### Selecting from crystals that contain iron by net spin moment per atom

We searched 15 crystals that contain iron for a net spin moment per atom of 0.71 μB within 0.07 μB, calculating one candidate at a time with vdW-DF-cx in VASP. The geometries come from an earlier PBE relaxation.

Earlier calculations give the density of states near the Fermi level of each candidate:

```
candidate    structure  DOS within 0.2 eV of the Fermi level (states/eV per atom)
FeRu         CsCl type                                                        1.4
FePb             P2_13                                                        1.2
Fe2NiCu         P4/mmm                                                        0.8
MnFe7N2         P4/mmm                                                        1.1
FeCoB2          Pmc2_1                                                        0.6
Ba2FeMoO6        Fm-3m                                                        0.2
Fe7NiN2         P4/mmm                                                        1.0
FeCoC2          Pmc2_1                                                        0.6
FeGe             P2_13                                                        0.9
Ga2FeCo         Pmc2_1                                                        0.9
Al2FeCo         Pmc2_1                                                        0.9
Fe2CoPd         P4/mmm                                                        0.8
La2AlFeO6       P4/mmm                                                        0.3
Fe7CoN2         P4/mmm                                                        1.1
Fe5Co2Ni2Pd     P4/mmm                                                        1.2
```

The choice is guided by earlier results for crystals that contain iron: where the density of states near the Fermi level is higher, the net spin moment per atom is mostly larger.

The search begins with Fe7CoN2, at 1.85 μB.

Too high. Next is FeCoC2, with the lower density of states near the Fermi level of 0.6 states/eV per atom, giving 0.71 μB.

The target, 0.71 μB, is met within tolerance, so the search ends with this crystal after two runs.